**Which of the crystals that contain tantalum has the wanted formation energy**

Here are 13 crystals that contain tantalum. We want one whose formation energy comes to -1.0255 eV/atom, within 0.0600 eV/atom. Candidates are calculated one after another with PBEsol in VASP. For each candidate, the mean nearest-neighbour distance comes from earlier calculations. They are listed below.

```
candidate   structure  mean nearest-neighbour distance (Å)
Zr2TaC       P6_3/mmc                                 2.48
TaSbP2O10        P4mm                                 1.75
Sr2TiTaO6      P4/mmm                                 2.15
TaNb2P3          Cmmm                                 2.44
TaMo3As4        P-6m2                                 2.55
Ti4TaSiGe6         P2                                 2.63
TaBe12         I4/mmm                                 2.15
TaGeSnC          Pmm2                                 2.24
TaNb3S8          P2/m                                 2.42
HfTa2CN2         P3m1                                 2.20
TiTaNb5N7          Cm                                 2.15
TaW2Mo           P2/m                                 2.74
Ta2N            P-31m                                 2.14
```

In earlier results for crystals that contain tantalum, those with a larger mean nearest-neighbour distance mostly had a higher formation energy. This rule shapes which candidate comes next.

We start with TaGeSnC. The calculation gives 0.5712 eV/atom. The result is too high. The next pick is TaSbP2O10, with a smaller mean nearest-neighbour distance of 1.75 Å. It returns -1.5693 eV/atom. That is too low, so the next candidate should have a larger mean nearest-neighbour distance. The choice is Ta2N, whose mean nearest-neighbour distance is 2.14 Å. It gives -1.0667 eV/atom. That result is close enough to the target of -1.0255 eV/atom. The search ends with this crystal.